Which of 11 films that contain yttrium has a surface energy of 2.02 J/m², within 0.06 J/m²? I calculate the surface energy with PET-OMat-S in UPET, one candidate at a time. The mean nearest-neighbour distance of each candidate is known from earlier calculations and is listed below.

```
candidate         crystal structure    film  mean nearest-neighbour distance (Å)
LiYAlSi2(100)                  Imm2   8.1 Å                               2.5865
Y2Ni2BiSb(11-20)                R3m   6.8 Å                               2.6692
YS(001)                   rock salt  10.9 Å                               2.7054
YSc4N5(100)                    C2/m  18.8 Å                               2.1813
YCoIrSi2(100)                 I-4m2   6.0 Å                               2.4441
YP(001)                   rock salt  16.8 Å                               2.8030
YSc2AlInN5(010)                Imm2   9.2 Å                               2.1892
YAgPb(10-10)                  P-62m  13.1 Å                               2.9998
BaYAs(100)                   I4/mmm   4.5 Å                               3.0308
Ca2Y2As2C(11-20)              P-6m2   4.2 Å                               2.5686
YTaO4(110)                     C2/c   9.5 Å                               1.9668
```

Earlier results for films that contain yttrium show that those with a larger mean nearest-neighbour distance mostly have a smaller value of surface energy. I use this to choose the next candidate.

For YAgPb(10-10), the first candidate, the surface energy comes out as 0.98 J/m². Since this falls short, the next candidate should have a smaller mean nearest-neighbour distance. I choose YCoIrSi2(100), at 2.4441 Å, and get 2.00 J/m². That matches the target of 2.02 J/m² within the tolerance, and I stop after two runs.